At which strain along [1-100] under uniaxial stress does the transverse strain of TiNiO3 (R-3) reach -0.9 %, within 0.1 %? Calculations with PBE in VASP answer this. Only the values -2.4, -1.2, +1.2 and +2.4 % can be sampled in the calculations.

A first run at -2.4 % yields 0.8 %. The value is too high at this point. We moved to +1.2 %, since a crystal that is stretched in one direction usually shrinks across it. The new value is -0.4 %.

From a straight line through the last two points, the target lies at about +2.7 %. The run at +2.4 % gives -0.8 %. The result is within the tolerance, so the search stops. In total we made three runs.

For reference, every run is listed below in the order it was made.

```
strain (%),transverse strain (%)
-2.4,0.8
1.2,-0.4
2.4,-0.8
```